Which of the crystals of space group Cmm2 meets a target maximum zone-centre phonon frequency without LO shift

Which of 11 crystals of space group Cmm2 has a maximum zone-centre phonon frequency without LO shift of 330 cm⁻¹, within 20 cm⁻¹? The maximum zone-centre phonon frequency without LO shift is calculated with PBEsol in GPAW 26.7.0, one candidate at a time.

The table below gives the known mean atomic mass of each candidate.

```
candidate   mean atomic mass (u)
Si5Ge3                     44.79
Si2GeSnO8                  31.29
Si5Sn3                     62.07
HfGe2SnO8                  47.54
Zr2GeSnO8                  41.81
Hf2GeSnO8                  56.36
Zn3PbSe2S2                 78.18
TaW2Mo                    161.15
Ti2GeSnO8                  34.59
Zn3SnSe2S2                 67.11
TaCu3As2I2                 96.90
```

The choice is guided by a trend seen earlier for crystals of space group Cmm2: those with a higher mean atomic mass tend to have a lower maximum zone-centre phonon frequency without LO shift. First up is Si2GeSnO8, which gives 865 cm⁻¹. The result is above the target. Moving to a higher mean atomic mass, we try TaCu3As2I2 (96.90 u), which gives 271 cm⁻¹. A straight line through the last two results puts the target at a mean atomic mass of about 90.38 u. Of the crystals left, Zn3PbSe2S2 comes nearest, at 78.18 u, and gives 325 cm⁻¹. That is a match, which ends the search after three runs.